Screening crystals that contain ruthenium for a target density of states near the Fermi level

We search 13 crystals that contain ruthenium for a density of states near the Fermi level of 1.42 states/eV per atom, within 0.05 states/eV per atom. One candidate is calculated at a time, with LDA in SIESTA 5.4.2. The crystal structures were relaxed with PBEsol before these calculations.

Each candidate's mean atomic mass is already known. It is listed below.

\begin{tabular}{lrr}
\hline
candidate & structure & mean atomic mass (u) \\
\hline
Ru6WMo & P-6m2 & 110.78 \\
HgRu4Pb & P-6m2 & 135.34 \\
RuPbO3 & cubic perovskite & 71.25 \\
Ir3Ru7 & P-6m2 & 128.42 \\
Ta2CuRu & I4/mmm & 131.63 \\
Ni2RuSi6 & P-3m1 & 43.00 \\
Co3Ru4 & R-3m & 83.01 \\
Ni3RuSi3Ge & R3 & 54.25 \\
Ni2RuSi6 & I4/mmm & 43.00 \\
Zr2RuSi & P6\_3/mmc & 77.90 \\
Ba2RuSnO6 & P4/mmm & 59.04 \\
Al3Cu2Ru & P4/mmm & 51.52 \\
TiTaRu2 & Pmma & 107.74 \\
\hline
\end{tabular}

Earlier results for crystals that contain ruthenium show that those with a higher mean atomic mass mostly have a higher density of states near the Fermi level. This guides the choice.

Candidate 1 is Zr2RuSi, with a result of 0.76 states/eV per atom. Below the target, so we move to a higher mean atomic mass. HgRu4Pb has 135.34 u and gives 1.39 states/eV per atom. This is the crystal the search looked for.